## Picking a crystal by its maximum zone-centre phonon frequency without LO shift from crystals that contain aluminium

Here the search runs over crystals, not settings: 11 crystals that contain aluminium, each calculated in turn with SevenNet-l3i5 in SevenNet, until one has a maximum zone-centre phonon frequency without LO shift of 336 cm⁻¹ within 20 cm⁻¹.

Here is the mean nearest-neighbour distance of each candidate, as found in earlier calculations.

```
candidate    structure  mean nearest-neighbour distance (Å)
ZrAl            P4/mmm                                2.985
Al4Ni2Mo3         C222                                2.592
LaScTiAlO6          R3                                2.002
Sc6AlN7           C2/m                                2.183
Zr3Al3Ag2Pd      P-62m                                2.702
Al4Ni3            C2/m                                2.395
Al2GaInSe6          R3                                2.548
AlIn3Bi4         P-43m                                2.882
Sc2AlInO6        P-6m2                                2.015
Al2Sb4As3P3       P3m1                                2.539
TaAlGe2O6        Fm-3m                                2.057
```

In earlier results for crystals that contain aluminium, the maximum zone-centre phonon frequency without LO shift mostly falls as the mean nearest-neighbour distance rises, so a larger mean nearest-neighbour distance points to a lower maximum zone-centre phonon frequency without LO shift. This guides our choice.

Starting with Al2Sb4As3P3, we get a maximum zone-centre phonon frequency without LO shift of 429 cm⁻¹. This lies above the target. A crystal with a larger mean nearest-neighbour distance comes next, namely Zr3Al3Ag2Pd (2.702 Å), and the result is 334 cm⁻¹. So this is the crystal we wanted, found after two runs.